# Sc2GeTe2S2 (Imm2): finding the strain along [010] under uniaxial stress that gives the wanted density

Goal for Sc2GeTe2S2 (Imm2): find the strain along [010] under uniaxial stress that gives a density of 4.645 g/cm³, to within 0.004 g/cm³. Runs are done in the unnamed code at the r2SCAN+rVV10 level. Calculations are limited to -0.75, 0, +0.75 and +1.5 %.

Starting at +1.5 %, the calculation gives 4.561 g/cm³. So far the value is too low. Known from physics: stretching a crystal usually lowers its density. Next run uses 0 % and gives 4.617 g/cm³.

Drawing a straight line through the two latest results points to roughly -0.75 %. At -0.75 %, the nearest setting, the value is 4.644 g/cm³. This meets the target of 4.645 g/cm³. Search ends.